Search over pressure for a wanted volume per atom of TiWO5 (I4mm)

At which pressure does the volume per atom of TiWO5 (I4mm) reach 16.8 Å³ within 0.1 Å³? Determined by calculations with LDA in VASP. Calculations can be run at 0, 4, 8, 12 and 16 GPa and at no other settings.

The first run, at 16 GPa, gives 14.7 Å³. Current value: too low. Because pressure lowers the volume per atom, the search moves to 8 GPa and obtains 16.1 Å³. A straight line through the last two results points to about 4.0 GPa. The nearest setting, 4 GPa, gives 16.6 Å³. The step helped but not enough. Continuing to 0 GPa gives 17.1 Å³. Search ended without a match. Results for the adjacent settings 0 GPa and 4 GPa enclose 16.8 Å³ but are outside tolerance. 4 GPa comes closest with 16.6 Å³, and a straight line between the two crosses the target near 2.4 GPa.

The table lists every run in the order performed.

| pressure (GPa) | volume per atom (Å³) |
|---|---|
| 16 | 14.7 |
| 8 | 16.1 |
| 4 | 16.6 |
| 0 | 17.1 |